The pressure at which the Young's modulus of BP (wurtzite) equals 429.39 GPa, to within 3.00 GPa, is found by calculations in VASP with PBEsol. Admissible settings: 0, 4, 8 and 16 GPa. No intermediate values can be computed.

Starting at 4 GPa gives 388.23 GPa. The value is too low, and the direction is not yet known. A second run at 16 GPa gives 428.32 GPa. The deviation from the target 429.39 GPa is within the tolerance. The search ends here.